At which pressure does the minimum direct gap of B3AsP2 (Pmm2) come to 1.656 eV, within 0.009 eV? Calculations with GLLB-SC in GPAW are used to answer this. The crystal structures had been relaxed beforehand with PBEsol. Runs can be performed at 0, 4, 8 and 16 GPa, and at no other setting.

Starting at 16 GPa, the calculation returns 1.570 eV. The first run used the extreme setting at one end of the available range, and its value was already too low. Only settings on one side of it could therefore raise the value, and the next run used 4 GPa, which gave 1.702 eV. Linear estimation from the last two runs places the target near 8.2 GPa. The closest available setting, 8 GPa, gives 1.655 eV. The deviation from the target is within the tolerance. The search therefore ends.